Using PBEsol in VASP 6.6.1, I searched for the biaxial strain in the (0001) plane at which Sb (R-3m) has a density of 6.718 g/cm³, to within 0.009 g/cm³. The available runs cover -1, 0, +1 and +2 % and nothing in between.

The run at 0 % comes out at 6.784 g/cm³.

At this point the value was too high, and it is known that stretching a crystal usually lowers its density. Following that, I tried +1 %, which gave 6.722 g/cm³. That is close enough, so no further runs were needed.